Question: at which biaxial strain in the (001) plane does the volume per atom of HfSnO4 (Cmmm) reach 12.591 Å³, within 0.020 Å³? We answer it with calculations using PBE in VASP. The available settings are -1, -0.5, 0, +0.5 and +1 %. There are no runs at any other setting.

First run, at -1 %: 12.498 Å³. Current value: too low. The physics says that stretching a crystal usually gives it more volume, so the next setting is 0 %, and it yields 12.669 Å³. On a straight line through the last two results, the target sits at about -0.46 %. At -0.5 %, the nearest setting, we get 12.582 Å³. That is close enough to 12.591 Å³, within the tolerance, so the search ends after three runs.